## Target mean nearest-neighbour distance for Zr3Al3C5 (P6_3/mmc): search over the strain along [0001] under uniaxial stress

Sought is the strain along [0001] under uniaxial stress at which Zr3Al3C5 (P6_3/mmc) has a mean nearest-neighbour distance of 2.1538 Å (within 0.0004 Å). Calculations with r2SCAN in the unnamed plane-wave code are used for this. Runs can be performed at the following settings only: 0, +1, +2 and +3 %.

A starting run at +3 % yields 2.1548 Å.

Because stretching a crystal usually moves its atoms apart, a value that is too high indicates on which side the next setting should lie. The setting +2 % was taken and yielded 2.1538 Å.

With this, the target of 2.1538 Å is met within the tolerance, and the search is ended.